**Adjusting the pressure to reach a wanted change in volume per atom in AlGa2AsN4 (P-4m2)**

We want the pressure at which AlGa2AsN4 (P-4m2) has a change in volume per atom of -6.140 %. A deviation of up to 0.200 % is acceptable. The calculations use PBEsol in the unnamed code. The allowed settings are 3, 6, 9 and 12 GPa, and no others.

The first run is at 9 GPa. It gives -4.846 %.
That is too high. A single point does not show the trend. A run at 3 GPa gives -1.811 %.
The linear estimate is 11.6 GPa. Of the available settings, 12 GPa is nearest. It yields -6.228 %.
This lies within the tolerance, so we are done.